The target is an effective hole mass of 0.152 mₑ, within 0.020 mₑ. The candidates are 8 crystals that contain selenium. They are calculated one after the other with LDA in PySCF 2.15.1. The crystal structures were relaxed beforehand with PBEsol. The band gap of every candidate has been calculated before. These values appear in the table.

```
candidate,band gap (eV)
Cd2SeS (R3m),0.45
Li3BiSe3 (R3c),1.95
Cs2Se3 (Cmc2_1),0.57
CaSe (rock salt),1.90
GaInCdSe4 (P222),0.72
Sr3CaSe4 (Pm-3m),2.15
SrSe (rock salt),2.28
Cd4Te3Se (P-43m),0.43
```

Earlier results for crystals that contain selenium show that a larger band gap mostly goes with a larger effective hole mass. This guides the choice among these candidates.

1. The first candidate is GaInCdSe4. Its effective hole mass comes out at 0.234 mₑ.
2. Since the result is too high, the next choice is Cs2Se3, with a smaller band gap of 0.57 eV. The calculation gives 1.469 mₑ.
3. The result for Cs2Se3 moved away from the target, against the rule of thumb. So the band gap is not all that counts. The search continues. Since the result is too high, the next choice is Cd4Te3Se, with a smaller band gap of 0.43 eV. The calculation gives 0.107 mₑ.
4. Drawing a straight line through the last two points gives a band gap near 0.43 eV. Cd2SeS, at 0.45 eV, is the nearest remaining choice. It yields 0.151 mₑ.

Its result lies within the tolerance of the target value, 0.152 mₑ. This crystal is the one sought.